Screening crystals of two elements for a chosen volume per atom

Which of 12 crystals of two elements has a volume per atom of 25.39 Å³, within 0.80 Å³? The volume per atom is computed one candidate at a time with BLYP+D4 in VASP. The table gives the mean atomic mass, known beforehand for all candidates.

| candidate | structure | mean atomic mass (u) |
|---|---|---|
| CaSe | zinc blende | 59.5 |
| TaSe2 | CdI2 type | 113.0 |
| InP | rock salt | 72.9 |
| BAs | zinc blende | 42.9 |
| PbTe | rock salt | 167.4 |
| LiCl | rock salt | 21.2 |
| FePt | P4/mmm | 125.5 |
| MnAs | NiAs type | 64.9 |
| AlN | rock salt | 20.5 |
| In2Au | antifluorite | 142.2 |
| SnTe | rock salt | 123.2 |
| FeI2 | CdI2 type | 103.2 |

Earlier results for crystals of two elements show that a higher mean atomic mass mostly goes with a larger volume per atom, which guides the choice here.

First candidate FePt, result 14.01 Å³.

Fell short. Next, PbTe, whose mean atomic mass is higher at 167.4 u, gives 37.12 Å³.

Linear estimate: the target sits at a mean atomic mass near 146.1 u. Of the remaining candidates, In2Au (142.2 u) is closest, giving 25.18 Å³.

That is the one, so no further candidates need to be checked.